### Matching a wanted density among crystals of four elements

Can one of 11 crystals of four elements reach a density of 4.589 g/cm³? A match within 0.200 g/cm³ counts. We test candidates one after another with r2SCAN, run in VASP.

The mean atomic mass of every candidate is already known. The table lists it.

```
candidate   structure  mean atomic mass (u)
ZrHfTiN3         P3m1                 59.93
Ba2SrTi3O9       Pmm2                 43.32
AlGaInSb3        I4mm                 96.13
Nb3Mo3CN5        P4mm                 54.05
Sc4InBAs6        P3m1                 62.92
GaCuSiSe4         I-4                 68.18
LuPb2SbO6      P4/mmm                 80.71
VW2Si5Ge         I4mm                 70.19
Ta4V6SiGe       P-3m1                 94.18
MgGa2N2F2       F-43m                 32.82
NaAs3H2O9         P-1                 26.25
```

For crystals of four elements, earlier results point one way. When the mean atomic mass is higher, the density is mostly higher too. That helps decide which candidate to try.

1. NaAs3H2O9 comes first. It gives 3.773 g/cm³.
2. That is too low. So the next crystal should have a higher mean atomic mass. We pick MgGa2N2F2, with 32.82 u. It gives 4.536 g/cm³.

This crystal is the one that was sought, and the search stops.